Target: a mean nearest-neighbour distance of 2.699 Å for TaInSe4 (P-6m2), with a tolerance of 0.001 Å. The setting to vary is the pressure, and the calculations use optB88-vdW in VASP. The settings available for the runs are 0, 0.5, 1 and 2 GPa, and no others.

First setting: 0 GPa. Result: 2.703 Å.
Because pressure usually brings the atoms closer together and the current value is too high, the next setting to try is 0.5 GPa. This yields 2.699 Å.
The result matches the target within the tolerance, so we stop here.